This section traces a search for the biaxial strain in the (100) plane at which the band gap of AlGaO3 (Cm) equals 3.304 eV, within 0.007 eV, based on PBE calculations performed in GPAW. The crystal structures entering these calculations had been relaxed with PBEsol in a prior step. No settings other than -2.25, -1.5, -0.75 and 0 % were considered in the runs.

At -2.25 %, the initial run returns 3.354 eV.

With the extreme setting already giving too high a value, the search can only proceed in one direction. The next run therefore uses -1.5 %, and the value it gives is 3.307 eV. The run at -1.5 % gives 3.307 eV, which meets the target of 3.304 eV. In total, two runs were needed.